Among 10 crystals of space group F-43m, the one with a band gap of 3.4 eV, within 0.1 eV, was sought by calculating one candidate after another with PW91 in SIESTA 5.4.2. The crystal structures used here had been relaxed beforehand with PBE.

For every candidate, the table below gives the mean atomic mass, which was known beforehand.

| candidate | mean atomic mass (u) |
|---|---|
| MnGaNiSn | 75.52 |
| BaCaYAsO6 | 43.72 |
| TiCrCo4 | 55.93 |
| BaSrHfNbO6 | 59.23 |
| LiInCdNi | 73.22 |
| HfSiO4 | 45.10 |
| BaSrHfTiO6 | 54.73 |
| BaCaLaAsO6 | 48.72 |
| BaSrZrHfO6 | 59.07 |
| MnInNiSn | 86.79 |

Earlier results for crystals of space group F-43m show that those with a higher mean atomic mass mostly have a smaller band gap, and this guided the choice of candidates. Starting with LiInCdNi, the calculation yields 0.0 eV. The value is too low, which points to a crystal with a lower mean atomic mass, and BaCaLaAsO6, whose mean atomic mass is 48.72 u, yields 3.4 eV. This crystal meets the target within the tolerance and ends the search.